At which pressure does the maximum zone-centre phonon frequency without LO shift of RuO2 (rutile) reach 731 cm⁻¹, within 2 cm⁻¹? This is determined here through PBEsol calculations in VASP 6.6.1. The runs were restricted to 0, 3, 6 and 9 GPa, and no other settings can be evaluated.

The search begins at 0 GPa, which gives 717 cm⁻¹. An extreme setting was used for the first run, and the resulting value fell short of the target. The remaining settings all lie on one side of it. Of these, 3 GPa came next and gave 732 cm⁻¹. This meets the target within the tolerance. The search concludes after two runs. Interpolation between the calculated points gives about 2.80 GPa for a value of exactly 731 cm⁻¹.